The task is to find the biaxial strain in the (001) plane at which ZnO2 (Pa-3) has a minimum direct gap of 5.43 eV, allowing a deviation of 0.01 eV. To do so, we perform calculations with RS-DDH in the unnamed plane-wave code. The crystal structures used here had previously been relaxed with HSE06. The available settings are limited to 0, +1, +2 and +3 %, and the answer must be sought among these.

We begin at 0 % and obtain 5.58 eV. Since the first run sat at the edge of the available settings and its value was too high, the remaining settings all lie on one side. Of these, +2 % is tried next and gives 5.43 eV. This lies within the tolerance, and we stop the search at this point.